Search among crystals of two elements for a target volume per atom

We look for a crystal among 15 crystals of two elements with a volume per atom of 15.21 Å³, to within 0.60 Å³. Each run covers one candidate, with CHGNet 0.3.0 in the chgnet package. For guidance, the table gives the mean atomic mass of every candidate, already known.

| candidate | mean atomic mass (u) |
|---|---|
| NbGe (zinc blende) | 83 |
| YB2 (P6/mmm) | 37 |
| TaRu (CsCl type) | 141 |
| LiF (wurtzite) | 13 |
| NbAl (I4_1/amd) | 60 |
| BaS (rock salt) | 85 |
| Pt3Pb (Cu3Au type) | 198 |
| HfCo2 (cubic Laves) | 99 |
| AuPt (P4/mmm) | 196 |
| YSn3 (Cu3Au type) | 111 |
| Al5W (P6_322) | 53 |
| Hf3Ge2 (P4/mbm) | 136 |
| Zr2Ni (I4/mcm) | 80 |
| CO2 (Pccn) | 15 |
| SrH2 (Pnma) | 30 |

For crystals of two elements, earlier results link a higher mean atomic mass mostly to a larger volume per atom. The next candidate is chosen accordingly.

1. The first calculation, for AuPt, gives 16.93 Å³.
2. Above target. The next candidate, TaRu, has a lower mean atomic mass of 141 u and gives 16.05 Å³.
3. A straight line through the last two results meets the target at a mean atomic mass of about 88 u, so we calculate BaS, the nearest remaining at 85 u, and get 33.32 Å³.
4. BaS goes against the expected trend and lands further from the target, so more than mean atomic mass matters here. The search continues. Since the value is too high, we pick LiF, whose mean atomic mass is lower at 13 u. The result is 10.60 Å³.
5. The last two results, joined by a straight line, point to a mean atomic mass near 28 u. Among those left, SrH2 at 30 u is closest, and it gives 14.75 Å³.

That matches the target of 15.21 Å³, so this crystal is the one sought. The search ends after five runs.